To find the crystal among 9 crystals of space group P-6m2 whose maximum zone-centre phonon frequency without LO shift is 182.8 cm⁻¹, within 20.0 cm⁻¹, the candidates were calculated one by one with VASP 6.6.1 at the PBEsol level. The volume per atom of each candidate is already known from earlier calculations and is listed in the table below.

```
candidate	volume per atom (Å³)
Ti2SeS	15.373
Al2InCuO4	10.846
TaNb4N5	10.647
Mg3BiAs2P	29.228
Na2AlBC2	12.476
Sc2AlGaO6	10.672
Sc2CuAgO4	13.092
WMo2C3	10.224
SrPtSb	26.171
```

For crystals of space group P-6m2, earlier results indicate that a larger volume per atom usually goes together with a lower maximum zone-centre phonon frequency without LO shift. This helped in deciding which candidate to try.

I started with Sc2AlGaO6, and its maximum zone-centre phonon frequency without LO shift comes out as 742.4 cm⁻¹.

This is too high, so the next candidate should have a larger volume per atom: SrPtSb, with a volume per atom of 26.171 Å³, which gives 191.5 cm⁻¹.

As this falls within the allowed deviation from 182.8 cm⁻¹, this crystal is the one that was sought, and the search stopped here.